Task: find the volume per atom at which the pressure of NbH2 (fluorite) reaches 12.8 GPa, within 1.0 GPa. Calculations use r2SCAN in VASP 6.6.1. The run grid is fixed at 7.363, 7.598, 7.753, 7.833, 7.901, 8.068 and 8.303 Å³. Points between these settings cannot be run.

First run, at 7.598 Å³: 5.7 GPa.

The last result was too low. The next step follows because a smaller volume means a higher pressure. It is 7.363 Å³, which gives 12.7 GPa. The result is close enough to 12.8 GPa. The search ends here, after two runs.